# Finding the biaxial strain in the (001) plane that gives SrSiGePbO6 (Pmmm) a chosen density

I tried to determine the biaxial strain in the (001) plane at which SrSiGePbO6 (Pmmm) reaches a density of 7.375 g/cm³, allowing a deviation of 0.030 g/cm³. All runs were done with PBEsol in VASP 6.6.1. Runs were possible only at -1.5, 0, +1.5 and +3 %, so I had to choose from these values.

My first run, at 0 %, gave 7.718 g/cm³. The value so far was too high. Since stretching a crystal usually lowers its density, I moved to +1.5 %, which gave 7.542 g/cm³. Using the last two runs for a linear estimate, I expected the target at roughly +2.9 %. At +3 %, the closest setting I had, the result was 7.369 g/cm³. Since this lies within the tolerance, I took it as the final result and stopped.

I have collected every run in the following table, keeping the order in which they were done.

```
strain (%)	density (g/cm³)
0	7.718
1.5	7.542
3	7.369
```